The aim is to find the biaxial strain in the (0001) plane at which AlGa2As3 (P3m1) has a band gap of 0.76 eV, to within 0.04 eV. Calculations were carried out with G0W0@PBE in ABINIT. All calculations start from structures relaxed with PBEsol. Only the following settings can be computed: 0, +0.8, +1.6 and +2.4 %.

At +2.4 %, the initial calculation yields 0.68 eV. With the first run at the outermost setting and its value too low, only settings on the opposite side are left to consider. The next run, at +1.6 %, gives 0.86 eV. The search ends without a setting that satisfies the tolerance. The target, 0.76 eV, falls between the results for the adjacent settings +1.6 % and +2.4 %. Of these, +2.4 % comes closest, giving 0.68 eV. Interpolating linearly, the target would be reached at approximately +2.04 %.